# Target minimum direct gap: a search among crystals of space group P-6m2 that contain sulfur

Search over 10 crystals of space group P-6m2 that contain sulfur. Target minimum direct gap: 1.67 eV within 0.04 eV. Each candidate is a separate r2SCAN+rVV10 calculation in the unnamed plane-wave code.

Each candidate's mean atomic mass is known in advance:

| candidate | mean atomic mass (u) |
|---|---|
| La2BeSb2S | 93.74 |
| GaInSeS | 73.89 |
| WMoS4 | 68.01 |
| ZnSnS2 | 62.05 |
| ZnPbS2 | 84.17 |
| GaTlSeS | 96.28 |
| W3MoS8 | 75.33 |
| InS | 73.44 |
| WMo3S8 | 60.68 |
| Ga2SeS | 62.62 |

Known trend for crystals of space group P-6m2 that contain sulfur: as mean atomic mass rises, minimum direct gap mostly falls. The choice of candidates follows this.

1. The search starts with WMoS4, which gives 1.58 eV.
2. Too low. So the next pick has a lower mean atomic mass. Ga2SeS, with 62.62 u, gives 1.65 eV.

This crystal fits. The search is complete after two runs.